**Finding the biaxial strain in the (001) plane that gives SrF2 (fluorite) a chosen maximum zone-centre phonon frequency without LO shift**

We want to know at which biaxial strain in the (001) plane the maximum zone-centre phonon frequency without LO shift of SrF2 (fluorite) reaches 286.58 cm⁻¹, within 1.00 cm⁻¹. We answer this with PET-OMat-S calculations in UPET. Runs are available at -2.4, -1.6, -0.8 and 0 % and at no other settings.

A first calculation at 0 % returns 270.78 cm⁻¹. With the starting setting at the edge of what is available and its result below the target, the search can only proceed in one direction. It moves to -1.6 %, where the calculation returns 286.62 cm⁻¹. This is within the tolerance, so the search is complete.